Exercise: find the biaxial strain in the (100) plane for which the mean nearest-neighbour distance of ZrSi3O8 (Fmm2) equals 1.6623 Å to within 0.0008 Å. We use CHGNet 0.3.0, as implemented in the chgnet package. The calculations are limited to the settings -1.5, 0, +1.5 and +3 %.

The first run is at 0 %. It gives 1.6510 Å. We have a value that is too low. It is known that stretching a crystal usually moves its atoms apart. That points the search toward +1.5 %. With +1.5 % we obtain 1.6568 Å. We draw a straight line through the last two results. It meets the target near +2.9 %. We run at +3 %, the closest setting, and get 1.6622 Å. That is close enough to 1.6623 Å. No further run is needed.